Search over biaxial strain in the (0001) plane for Ti2SnC (P6_3/mmc). Goal: mean nearest-neighbour distance 2.339 Å ± 0.001 Å. Each run uses PBEsol in GPAW 26.7.0. The available settings are limited to -0.8, 0, +0.8 and +1.6 %.

First run, at 0 %: 2.325 Å. Stretching a crystal usually moves its atoms apart. With the value too low, the next run uses +0.8 % and gives 2.332 Å. By a linear estimate the target lies at about +1.60 %. The next run is at the nearest available setting, +1.6 %: 2.339 Å. This meets the target of 2.339 Å within tolerance, so no further runs are needed.